We look for the biaxial strain in the (001) plane at which AuBr (P4_2/ncm) has a density of 8.76 g/cm³. A difference of 0.01 g/cm³ is allowed. The runs use PBE+D3 in SIESTA 5.4.2. Only a fixed set of settings can be used. These are -2.4, -1.2, 0, +1.2 and +2.4 %.

The first run, at +1.2 %, gives 8.70 g/cm³. The last run gives a value that is too low. The next setting follows from the fact that stretching a crystal usually lowers its density. It is -1.2 %, and it gives 8.82 g/cm³. By a straight line through the last two runs, the target lies near 0.0 %. The nearest setting is 0 %. It yields 8.76 g/cm³. This meets the target. The search is over after three runs.

All runs described above are listed here in order.

| strain (%) | density (g/cm³) |
|---|---|
| 1.2 | 8.70 |
| -1.2 | 8.82 |
| 0 | 8.76 |